## A survey of crystals of four elements for a chosen minimum direct gap

Calculations with VASP at the r2SCAN level are applied to 12 crystals of four elements, one at a time, to find a crystal whose minimum direct gap is 0.8 eV within 0.1 eV.

Earlier calculations provide the mean nearest-neighbour distance for every candidate, as summarised below.

```
candidate    structure  mean nearest-neighbour distance (Å)
Ba2YTaO6        P4/mmm                                2.217
ZnCd2HgS4           Pm                                2.443
Pb6Te2SeS3        C2/m                                3.035
NaZr2AlO6         Pmm2                                1.989
NbAlPb2O6         Amm2                                2.035
Li3AlGa2O6       P-31m                                1.995
ZrTiGe2O6         I4mm                                1.951
BaZr2PbO6           Cm                                2.165
ZrSn2Pb3O9        Cmmm                                2.179
Y2Sc3Al3N8          Cm                                2.066
CaAlSbO         P6_3mc                                2.147
Al3Ga2InAs6       P31m                                2.469
```

Earlier results for crystals of four elements show that those with a larger mean nearest-neighbour distance mostly have a smaller minimum direct gap, and this trend guided the choice of candidates.

Y2Sc3Al3N8 is taken as the first candidate and yields 1.6 eV.

As the result exceeds the target, the search turns to a crystal with a larger mean nearest-neighbour distance, namely Ba2YTaO6 (2.217 Å), and obtains 1.0 eV.

Too high a result leads next to ZnCd2HgS4, whose mean nearest-neighbour distance of 2.443 Å is larger, and the calculation gives 1.2 eV.

Contrary to the guiding rule, the result for ZnCd2HgS4 lies further from the target, so factors other than the mean nearest-neighbour distance also play a part. Because the last value is too high, Al3Ga2InAs6 is chosen next for its larger mean nearest-neighbour distance of 2.469 Å, yielding 1.3 eV.

Against expectation, Al3Ga2InAs6 takes the search further from the target, showing that the mean nearest-neighbour distance does not account for everything. Because the last value is too high, Pb6Te2SeS3 is chosen next for its larger mean nearest-neighbour distance of 3.035 Å, yielding 0.8 eV.

As this result meets the target within the tolerance, this crystal is the one being looked for, and the search was complete after five runs.